This search looks for the biaxial strain in the (100) plane that gives SrLaGaO4 (I4mm) a mean nearest-neighbour distance of 2.0877 Å. The tolerance is 0.0010 Å. Each run uses PBEsol in VASP 6.6.1. The search is limited to -1.5, -1, -0.5 and 0 %. Runs cannot be made at any other setting.

The opening run uses 0 %. It yields 2.1035 Å.

The value so far is too high. It is known that stretching a crystal usually moves its atoms apart. The next setting is therefore -0.5 %. It gives 2.0955 Å.

The last two runs suggest, on a straight line, a setting of about -0.99 %. The nearest available one is -1 %. At -1 %, the value is 2.0876 Å.

The result meets the target of 2.0877 Å within the tolerance. The search stops after three runs.